### Searching crystals of three elements for a target minimum direct gap

The aim is to find, among 10 crystals of three elements, one whose minimum direct gap is 2.8 eV to within 0.1 eV. Each candidate is calculated in turn with LDA, using Quantum ESPRESSO 7.5.

The mean atomic mass of each candidate is known beforehand and is shown below.

\begin{tabular}{lrr}
\hline
candidate & structure & mean atomic mass (u) \\
\hline
Al3Sb2P & I-4m2 & 59 \\
CsTaO3 & cubic perovskite & 72 \\
Ga2CdTe4 & I-4 & 109 \\
Sc2ZnO4 & spinel & 31 \\
Ag4WO4 & I4/mmm & 75 \\
Sr3Mo2O9 & R-3c & 43 \\
Mg4Te3Se & P-43m & 70 \\
CsLaS2 & R-3m & 84 \\
AlHO2 & Pmn2\_1 & 15 \\
Al2BiSb & P-4m2 & 96 \\
\hline
\end{tabular}

In earlier results for crystals of three elements, the ones whose mean atomic mass is higher mostly have a minimum direct gap that is smaller, so the mean atomic mass is a useful guide here. The search begins with Ga2CdTe4. Its minimum direct gap is 1.1 eV. Too low a value calls for a lower mean atomic mass. The candidate CsLaS2, with 84 u, is calculated next and gives 2.3 eV. A straight line through the last two results puts the target at a mean atomic mass of about 74 u. Of the candidates left, Ag4WO4 comes nearest (75 u), and it gives 1.0 eV. With Ag4WO4, the result went the wrong way despite the rule of thumb. The mean atomic mass is not the whole story, but we continue. Since the value falls short of the target, a candidate with a lower mean atomic mass is chosen, namely Sr3Mo2O9 (43 u). The calculation yields 2.8 eV. This crystal meets the requirement, which finishes the search after four runs.